Search for Ga6SbAs3P2 (Cm): at what share of Ga replaced by Al is the effective hole mass equal to 0.32 mₑ, within 0.01 mₑ? Each run is an r2SCAN calculation in VASP. Runs are available only at 33.3, 50, 83.3 and 100 %.

The first run is at 50 %. It gives 0.26 mₑ. Too low. A second run at 33.3 % shows which way to go. It gives 0.24 mₑ. The value moved the wrong way. Going to the other side, at 83.3 %, gives 0.32 mₑ. This meets the target of 0.32 mₑ. No further runs.